## Finding a crystal with the right formation energy among crystals that contain zirconium

Let's find a crystal among 10 crystals that contain zirconium whose formation energy is -3.542 eV/atom, within 0.100 eV/atom. We run GPAW 26.7.0 with LDA on one candidate at a time. We start from what earlier calculations tell us about the mean nearest-neighbour distance of each candidate:

<table>
<tr><th>candidate</th><th>structure</th><th>mean nearest-neighbour distance (Å)</th></tr>
<tr><td>ZrPtGe</td><td>half-Heusler</td><td>2.63</td></tr>
<tr><td>ZrPd2Si2</td><td>I4/mmm</td><td>2.45</td></tr>
<tr><td>ZrWSi2</td><td>P-6m2</td><td>2.44</td></tr>
<tr><td>ZrO2</td><td>I4_1/amd</td><td>2.04</td></tr>
<tr><td>ZrZnNi4</td><td>F-43m</td><td>2.46</td></tr>
<tr><td>BaZr2PbO6</td><td>P4/mmm</td><td>2.22</td></tr>
<tr><td>Zr2TaWSi4</td><td>Pm</td><td>2.53</td></tr>
<tr><td>Zr2TaC3</td><td>P-3m1</td><td>2.26</td></tr>
<tr><td>ZrTiSi3Ge</td><td>C2</td><td>2.59</td></tr>
<tr><td>ZrVSiGe</td><td>Pmm2</td><td>2.54</td></tr>
</table>

Earlier results give a useful rule for crystals that contain zirconium: where the mean nearest-neighbour distance is larger, the formation energy is mostly higher as well. We let this guide the choice.

1. Our first choice is ZrVSiGe, and we get -0.457 eV/atom.
2. The result exceeds the target. The next choice, BaZr2PbO6, has a smaller mean nearest-neighbour distance of 2.22 Å and gives -3.221 eV/atom.
3. The result exceeds the target, so a smaller mean nearest-neighbour distance is needed. ZrO2 has 2.04 Å and gives -3.814 eV/atom.

After three runs, the picture is this. Based on our results and the rule behind the search, the wanted crystal should have a mean nearest-neighbour distance between 2.04 Å and 2.22 Å. When we check the untried candidates, not one of them has a mean nearest-neighbour distance in that interval. So we close the search without finding it. For reference, the closest value we saw was ZrO2's, -3.814 eV/atom.